# Identification among crystals that contain gallium of a crystal with a given minimum direct gap

From a set of 11 crystals that contain gallium, a crystal with a minimum direct gap of 1.527 eV (tolerance 0.100 eV) is sought. The calculations are carried out with PBE in ABINIT 10.8.3, for one candidate at a time. The calculations start from structures that had already been relaxed at the LDA level. The following table lists the candidates together with their mean atomic mass, which is already known.

```
candidate   structure  mean atomic mass (u)
GaAlSb2          P3m1                    85
AlGa2InSb4         Cm                    96
GaInN2           P3m1                    53
Ga2AsP           P3m1                    61
InGaZnO4          R3m                    45
Al2Ga2InN5        R3m                    38
Al2GaInO6          Cm                    33
Ga3SbAsP         Imm2                    73
Al2Ga2InP5       Imm2                    46
Al5GaN6            R3                    24
GaAlAs2           R3m                    62
```

For crystals that contain gallium, previous results show a tendency for the minimum direct gap to be smaller where the mean atomic mass is higher. This is used to guide the search.

1. The initial calculation, for GaAlAs2, returns 0.996 eV.
2. Too low. The search turns to Al2Ga2InP5, whose mean atomic mass of 46 u is lower, and finds 1.511 eV.

The deviation from the target is within the tolerance, which identifies this crystal as the one sought.